I wanted to know at which strain along the line at right angles to a shortest lattice vector under uniaxial stress the mean nearest-neighbour distance of GaInS2 (single layer) would come to 2.4369 Å, within 0.0006 Å. This was worked out with PBEsol calculations in GPAW 26.7.0. For this question, the available settings were -1.5, 0, +1.5 and +3 %, and each run used one of these values.

The search began at 0 %, with a result of 2.4354 Å.

At this point the value was too low. From physics, stretching a crystal usually moves its atoms apart. Following this, +3 % was run next and gave 2.4387 Å.

A linear estimate based on the last two runs gave about +1.4 %. The run at the nearest available setting, +1.5 %, gave 2.4370 Å.

Since this lay within the tolerance, no further runs were needed, and three runs had been made in total.

For reference, the runs from this section were collected in the following table in the order they were made.

```
strain (%)  mean nearest-neighbour distance (Å)
0                                        2.4354
3                                        2.4387
1.5                                      2.4370
```